## Matching a target volume per atom within a set of crystals that contain germanium

Sought: which of 15 crystals that contain germanium has a volume per atom of 13.9 Å³, within 0.5 Å³. The volume per atom is calculated with PBE in GPAW 26.7.0, one candidate at a time. The candidates, with their known mean atomic mass:

```
candidate          mean atomic mass (u)
Ge2BiSb3S8 (C222)                    70
ZrHfSiGeO8 (I-4)                     42
SiGeC6 (P-4m2)                       22
Zr2Ge2PF (P4mm)                      63
Pd3Pt3Si2Ge (P-6)                   115
Si2GeCO8 (P3)                        22
Si10GeSn (Cm)                        39
Co2SiGe (P4/mmm)                     55
NiRuGe4 (R-3m)                       75
CoNiGe4 (P4/mmm)                     68
Y2AgGe2 (P4/mbm)                     86
GeSb2S4 (I-4m2)                      63
Ti3GeO8 (Cmmm)                       29
Zr3Ge3N8 (R3)                        43
Ga2Fe9Ge (I4/mmm)                    60
```

Among crystals that contain germanium, a higher mean atomic mass has mostly gone with a larger volume per atom in earlier results. The choice is guided by this.

Y2AgGe2 is calculated first. Its volume per atom comes out as 21.9 Å³. The value lies above the target. A lower mean atomic mass is therefore sought, and Zr3Ge3N8, at 43 u, gives 13.8 Å³. With this, a crystal matching the target of 13.9 Å³ is identified. The search ends here.